### Rb2InAgBr6 (Fm-3m): finding the share of Br replaced by Cl that gives the wanted density

This page records a search for the share of Br replaced by Cl that brings the density of Rb2InAgBr6 (Fm-3m) to 3.972 g/cm³ (tolerance 0.060 g/cm³), using PBEsol in VASP. I have 0, 16.7, 50, 83.3 and 100 % to choose from when setting up runs, and nothing in between.

I began with 16.7 % and got 4.409 g/cm³. The value is above the target. To see which direction lowers it, I ran 0 % next and got 4.530 g/cm³. Drawing a straight line through the last two results puts the target near 77 %. So next is 83.3 %, giving 3.844 g/cm³. The target lies between the results at 16.7 % and 83.3 %, so I tried 50 %, in between. It gives 4.145 g/cm³. Result of the search: no setting fits. 3.972 g/cm³ falls between the results for the neighbouring settings 50 % and 83.3 %, outside the tolerance of both. Closest is 83.3 % (3.844 g/cm³). A straight line through the two results crosses the target at about 69 %.